Which of these 13 crystals that contain nitrogen comes to a band gap of 5.437 eV, within 0.200 eV? Each is calculated in turn with PBE0@PBE using GPAW 26.7.0. A relaxation with rev-vdW-DF2 preceded these calculations and fixed the structures.

Each candidate's mean atomic mass is already available, as listed here.

| candidate | mean atomic mass (u) |
|---|---|
| AlPN2 (C2/m) | 21.5 |
| BN (zinc blende) | 12.4 |
| HgAsI2N (Amm2) | 108.7 |
| GaN (P-6m2) | 41.9 |
| GaB3As2N2 (Pmm2) | 35.0 |
| InB2N3 (Amm2) | 29.7 |
| BN (P-6m2) | 12.4 |
| AlBN2 (Pmmn) | 16.5 |
| Al3InB2N6 (Cm) | 25.1 |
| B2AsN (P-6m2) | 27.6 |
| BN (NiAs type) | 12.4 |
| GaN (P6_3/mmc) | 41.9 |
| AlB5P2N4 (Cm) | 16.6 |

Among crystals that contain nitrogen, a higher mean atomic mass has mostly gone with a smaller band gap in earlier results, and the search uses this.

First comes B2AsN, whose band gap is 1.216 eV.

The result is below the target. We turn to BN (zinc blende), whose mean atomic mass is lower at 12.4 u, and obtain 6.488 eV.

A straight line through the last two results puts the target at a mean atomic mass of about 15.4 u. Of the remaining candidates, AlBN2 comes nearest, with 16.5 u, and it gives 5.350 eV.

Its value matches the target of 5.437 eV within the tolerance, so this is the crystal the search looked for.